Setting the volume per atom of Al2GaInN4 (P-42m) by variation of strain along [100] under uniaxial stress

The aim was to find the strain along [100] under uniaxial stress at which the volume per atom of Al2GaInN4 (P-42m) reached 12.222 Å³, within 0.008 Å³. This was determined by calculations with PET-OMat-S in UPET. Only the settings -2, -1, 0, +1 and +2 % were accessible to the calculations.

The initial setting was 0 %, for which 12.142 Å³ was obtained. The current value was too low, and because stretching a crystal usually gives it more volume, the search turned to the side this implied. At +1 % the result was 12.184 Å³. From a linear estimate based on the last two runs, the target was expected at about +1.9 %. The next run, at +2 %, gave 12.225 Å³. The value was within the tolerance, so the search concluded after three runs.

All runs from the preceding account are collected in the table below, in chronological order.

\begin{tabular}{lr}
\hline
strain (\%) & volume per atom (Å³) \\
\hline
0 & 12.142 \\
1 & 12.184 \\
2 & 12.225 \\
\hline
\end{tabular}